The task: find, among 12 crystals that contain barium, one with an effective electron mass of 0.42 mₑ, to within 0.01 mₑ. Each candidate is calculated separately with LDA in FLEUR. These calculations start from structures relaxed with PBEsol.

Here is the band gap for each candidate, taken from earlier calculations.

| candidate | structure | band gap (eV) |
|---|---|---|
| BaSb2O6 | P-31m | 2.9 |
| BaSnTe2 | R-3m | 1.2 |
| BaZrO3 | cubic perovskite | 3.1 |
| Ba2AlSbO6 | Fm-3m | 1.5 |
| BaBeTe2 | R-3m | 0.6 |
| BaLiBi | P6_3/mmc | 0.4 |
| K3BaSe2I | P4/mmm | 0.8 |
| BaBrF | P4/nmm | 4.6 |
| Ba2IBrF2 | P4mm | 4.1 |
| BaTiO3 | R3m | 2.3 |
| BaMg2P2 | P-3m1 | 1.1 |
| BaSrZrTiO6 | F-43m | 2.4 |

We use a trend from earlier results. In crystals that contain barium, the effective electron mass is mostly larger when the band gap is larger.

We start with Ba2IBrF2. The result is 0.49 mₑ. Above the target. Next candidate: BaSb2O6, with a smaller band gap of 2.9 eV. Result: 0.42 mₑ. So this is the crystal we were looking for.